To find a crystal with a band gap of 2.237 eV (within 0.100 eV) among 9 crystals that contain zinc, I ran HSE06 calculations in VASP 6.6.1, one candidate after another. The table below gives the formation energy for each candidate, taken from earlier calculations.

```
candidate,structure,formation energy (eV/atom)
Zn3HgSe4,Cm,-0.71
ZnS,zinc blende,-0.94
ZnCuAgSnSe4,C2,-0.50
Zn3Sn,Cu3Au type,0.14
Sr2ZnCu2S2O2,I4/mmm,-1.59
ZnGeSb2,I-42d,-0.07
ZnSiSb2,I-42d,-0.03
Zn4CdSe3S2,I-4m2,-0.85
MgZnGaAgS4,I-4,-0.93
```

For crystals that contain zinc, previous results suggest that where the formation energy is higher, the band gap is mostly smaller. I let that guide the search. The first candidate was ZnCuAgSnSe4, with a band gap of 0.965 eV. The value falls short, which calls for a lower formation energy. ZnS, with −0.94 eV/atom, gave 3.306 eV. A straight line through the last two results puts the target at a formation energy of about −0.74 eV/atom. Of those left, Zn3HgSe4 comes nearest with −0.71 eV/atom, and it gave 1.490 eV. Fitting a straight line to the last two results gives a formation energy of −0.80 eV/atom or so for the target. Among the rest, Zn4CdSe3S2 is closest at −0.85 eV/atom, and its value came to 2.294 eV. So this is the crystal in question, and the search ended after four runs.